Target minimum direct gap among crystals that contain silicon

Which of 12 crystals that contain silicon has a minimum direct gap of 4.40 eV, within 0.20 eV? Candidates are calculated one at a time with HSEsol in VASP. Structure relaxation had been done separately with PBEsol. The table gives the known mean atomic mass for every candidate.

```
candidate,mean atomic mass (u)
SiGeSnPbO8 (P2),46
Si3GeC4 (P3m1),26
MgSiO3 (R-3),20
Si2Ge3 (R-3m),55
Lu2HfSiO7 (Cm),61
Si7Ge (P3m1),34
SiSn (P3m1),73
Mg4SiSnO8 (I-4),27
TiSi2O6 (C222),22
TiSiN2O (Cc),24
HfSiSn2O8 (Cmm2),48
ZrSi3O8 (Cmmm),25
```

The choice of candidates is guided by earlier results for crystals that contain silicon. In these, the minimum direct gap is mostly smaller when the mean atomic mass is higher. Starting with Si2Ge3, the result is 1.32 eV. Since the value is too low, Mg4SiSnO8 is taken next for its lower mean atomic mass of 27 u. The result is 4.54 eV. The result agrees with the target of 4.40 eV within the tolerance. This crystal is the one looked for.